I searched for the biaxial strain in the (110) plane at which the density of Ba2NbFeO6 (P4/mmm) comes to 6.69 g/cm³, with a tolerance of 0.02 g/cm³, running PBEsol in GPAW. The only settings I can do runs at are -1.6, -0.8, 0, +0.8 and +1.6 %.

First I tried 0 %. That gives 6.57 g/cm³. So far the value is too low. We know that stretching a crystal usually lowers its density, so the next setting I tried was -1.6 %. It gave 6.72 g/cm³. The results at -1.6 % and 0 % are on either side of the target, so I picked -0.8 % in between and got 6.64 g/cm³. I ended up bracketing 6.69 g/cm³ between -1.6 % and -0.8 %. These are adjacent settings and neither gets within the tolerance. Of the two, -1.6 % comes closest at 6.72 g/cm³, and linear interpolation puts the target at about -1.30 %.

To sum up, here is each run in the sequence I carried them out:

```
strain (%)  density (g/cm³)
0                      6.57
-1.6                   6.72
-0.8                   6.64
```